### Thickness of a film with (111) faces required for a target ionisation energy in Ca2OsH6 (Fm-3m)

The target is an ionisation energy of 3.901 eV for Ca2OsH6 (Fm-3m), within 0.002 eV, and the setting to be found is the thickness of a film with (111) faces. All runs use PBEsol in GPAW 26.7.0. Calculations can be run only at the following settings: 4.1, 8.3, 12.4 and 16.5 Å.

At 4.1 Å, the first calculation gives 3.816 eV. The starting setting sat at the edge of what is available, and the value it produced is too low. That leaves only settings on one side. Running 8.3 Å next gives 3.881 eV. Going the same way, further than before, the run at 12.4 Å gives 3.897 eV. The value approached the target without reaching it, so the next run moves on to 16.5 Å. It gives 3.902 eV. The value falls within the tolerance of the target, which completes the search in four runs.